# Films that contain aluminium screened for a target surface energy

A crystal with a surface energy of 0.801 J/m² (tolerance 0.040 J/m²) is sought among 10 films that contain aluminium. Each candidate is calculated in turn, using PET-OMat-S+D3(BJ) in UPET 0.3.1. The mean nearest-neighbour distance of each candidate, taken from earlier calculations, is listed below.

| candidate | crystal structure | film | mean nearest-neighbour distance (Å) |
|---|---|---|---|
| AlGaInN3(11-20) | P3m1 | 7.6 Å | 2.0462 |
| AlGa2As2N(100) | I-4m2 | 5.7 Å | 2.1985 |
| Sc4AlN5(010) | Immm | 6.6 Å | 2.1553 |
| Al2BAs3(010) | Imm2 | 17.1 Å | 2.2219 |
| ScAl2InN4(11-20) | P3m1 | 8.3 Å | 1.9376 |
| AlGa2In2P5(11-20) | R3m | 8.0 Å | 2.3977 |
| AlIn3P4(11-20) | P3m1 | 6.1 Å | 2.4642 |
| AlInAsP(010) | Pm | 18.4 Å | 2.4356 |
| LaAlO3(100) | I4/mcm | 10.8 Å | 1.9765 |
| Al6SbAs5(10-10) | P31m | 12.2 Å | 2.4559 |

The selection was guided by earlier results for films that contain aluminium, according to which those with a larger mean nearest-neighbour distance mostly have a lower surface energy.

The first candidate is AlGaInN3(11-20). Its surface energy comes out as 2.185 J/m². This is too high, so a crystal with a larger mean nearest-neighbour distance is taken next: AlIn3P4(11-20), with 2.4642 Å. It gives 0.813 J/m². This result meets the target of 0.801 J/m², so the crystal sought has been found, after two runs.